Screening crystals that contain strontium for a chosen band gap

Which of 9 crystals that contain strontium has a band gap of 2.45 eV, within 0.10 eV? The search answers this by calculating one candidate at a time with r2SCAN in GPAW. The following table gives the mean atomic mass of each candidate, known beforehand.

```
candidate,structure,mean atomic mass (u)
SrAgSCl,P4/nmm,66
SrSnO3,Pnma,51
Na2SrSiS4,I-4,36
SrMgS2,P4/mmm,44
BaSrCdP2,Cmc2_1,80
BaSrZr2O6,Imm2,50
Sr2HfRuO6,I4/m,55
SrCu4As2,R-3m,70
Sr2AlInSn2,P6_3mc,92
```

For crystals that contain strontium, earlier results link mean atomic mass and band gap. A higher value of one mostly comes with a lower value of the other. The choice of candidates follows this. The first run is for SrCu4As2. It gives 0.00 eV. Too low a value calls for a lower mean atomic mass. The next candidate is SrMgS2, at 44 u. The result is 2.30 eV. The straight line through the last two results points to a mean atomic mass of about 42 u. The next candidate is Na2SrSiS4, at 36 u. Its value is 3.06 eV. The mean atomic mass of the wanted crystal is expected between 36 u and 44 u. This follows from the results so far and the rule used in the search. No untried candidate falls between these values. The search closes after three runs. The nearest result is that of SrMgS2, at 2.30 eV.